We search 8 crystals of four elements for a mean nearest-neighbour distance of 2.17 Å, within 0.04 Å, calculating one candidate after another with revPBE in SIESTA.

Here is the mean atomic mass of every candidate, which we know beforehand.

```
candidate   structure  mean atomic mass (u)
ScAlGa2N4       P-42m                    33
FeNiW4B4         C2/m                    89
Sr2ZnPdSi6         Cm                    52
ZrTiPb2O6       Fm-3m                    65
TiNbCN            R3m                    42
Na2YAuI6        Fm-3m                   109
AuBiTeSe          R3m                   153
ScInCu2O4        P2/m                    44
```

We can use what is known for crystals of four elements. In earlier results, those with a higher mean atomic mass mostly had a larger mean nearest-neighbour distance, so that is how we pick.

1. We start with Sr2ZnPdSi6: 2.65 Å.
2. Too high, which points to a lower mean atomic mass. ScAlGa2N4, at 33 u, gives 1.97 Å.
3. The linear estimate from the last two results is a mean atomic mass of about 39 u. Of those left, TiNbCN is nearest at 42 u: 2.18 Å.

That matches the target 2.17 Å within the tolerance, so this is the crystal we wanted.